Screening of crystals of space group Pmm2 for a target maximum zone-centre phonon frequency without LO shift

Among 12 crystals of space group Pmm2, a crystal with a maximum zone-centre phonon frequency without LO shift of 306 cm⁻¹, within 20 cm⁻¹, is sought. Candidates are calculated one after the other with PBEsol in GPAW 26.7.0.

Earlier calculations provide the mean nearest-neighbour distance of every candidate, as shown below.

```
candidate    mean nearest-neighbour distance (Å)
Al4SbAs3                                   2.488
AlInBiAs                                   2.609
CaMgAsI                                    2.720
GaInBiAs                                   2.614
BaPbPBr                                    2.896
GaIn3Sb2As2                                2.640
ZnHgTeSe                                   2.567
CaTi2PbO6                                  1.964
CaGeCS                                     2.184
TiNbN2                                     2.164
NbVN2                                      2.118
ScZrTaV                                    2.837
```

The selection is guided by a trend seen in earlier results for crystals of space group Pmm2: where the mean nearest-neighbour distance is larger, the maximum zone-centre phonon frequency without LO shift is mostly lower.

A first calculation was made for TiNbN2, giving 583 cm⁻¹. That is too high, so the next candidate should have a larger mean nearest-neighbour distance: AlInBiAs, with a mean nearest-neighbour distance of 2.609 Å. It gives 310 cm⁻¹. This crystal is therefore taken to be the one sought, and the search is concluded after two runs.